# Finding the thickness of a film with (110) faces that gives ZnSe (zinc blende) the right minimum direct gap

This search looks for the thickness of a film with (110) faces that brings the minimum direct gap of ZnSe (zinc blende) to 1.55 eV, to within 0.01 eV, using LDA in GPAW. Before these calculations, the crystal structures had been relaxed with a different method, r2SCAN. Runs are available at 6, 8, 10 and 12 Å and at no other settings.

To begin with, a run at 10 Å gives 1.63 eV. Since the value is too high and the direction is not yet known, a second run is made at 12 Å. It yields 1.55 eV. This result is close enough to the target of 1.55 eV, and the search stops.